We want the pressure at which LiFeS2O8 (C2/m) has a lattice parameter a of 7.6891 Å, with a tolerance of 0.0100 Å. Each run is a PBEsol calculation in Quantum ESPRESSO. Only the following settings can be used in a run: 0, 2, 4 and 6 GPa.

We start at 0 GPa. The result is 7.9242 Å.

At this point the result is too high. It is known that pressure usually shortens the lattice parameters. Applying this, the next setting is 4 GPa, and the run gives 7.7189 Å.

The target is not yet reached, but the direction is correct. The next setting is 6 GPa, which gives 7.6546 Å.

Here the search stops without success. The closest result is 7.7189 Å, from 4 GPa. It is one of two neighbouring settings, 4 GPa and 6 GPa, whose results lie on either side of the target of 7.6891 Å. Neither is within the tolerance. A straight line between these two results meets the target at about 4.9 GPa.